I ask at which thickness of a film with (110) faces the electron affinity of YPO4 (I4_1/amd) reaches 2.17 eV, within 0.02 eV, and answer it with r2SCAN calculations in the unnamed code. The available settings are limited to 4.9, 7.3, 9.7 and 12.2 Å. No other settings can be run.

The run at 4.9 Å comes first and gives 2.56 eV.

I began at an extreme setting, and the value came out too high. That leaves the settings on a single side, and of these I take 7.3 Å next. The result is 2.31 eV.

The last step went the right way but not far enough, so I go on to 12.2 Å. It gives 2.16 eV.

With this value inside the tolerance, the search is complete after three runs.